Finding a crystal with a chosen electron affinity among films with (010) faces

Out of 9 films with (010) faces, we look for one with an electron affinity of 3.77 eV, within 0.08 eV, and compute the electron affinity one candidate at a time with r2SCAN in VASP. Earlier calculations tell us the band gap of all the candidates. Let us write them down.

| candidate | crystal structure | film | band gap (eV) |
|---|---|---|---|
| CaAl2O4(010) | P2_1/m | 3.8 Å | 4.313 |
| Sc2Ge2Te4Se(010) | Cm | 11.5 Å | 1.344 |
| BaSnS2(010) | P2_1/c | 12.5 Å | 2.313 |
| Cd3Te2Se(010) | Imm2 | 6.7 Å | 1.879 |
| CaCl2(010) | Pnnm | 16.2 Å | 5.873 |
| Al5GaSb6(010) | Cm | 6.6 Å | 0.282 |
| Zn3SeS2(010) | Imm2 | 11.6 Å | 2.524 |
| CsBaI3(010) | Pnma | 7.9 Å | 4.014 |
| YScInN3(010) | Imm2 | 7.1 Å | 1.598 |

Earlier results for films with (010) faces show that those with a larger band gap mostly have a smaller electron affinity. We use that to pick which candidate to try.

We try Al5GaSb6(010) first and find 4.78 eV. That lands too high. We choose Cd3Te2Se(010), which has a larger band gap of 1.879 eV, and get 3.79 eV. That is the one we want, so we stop the search after two runs.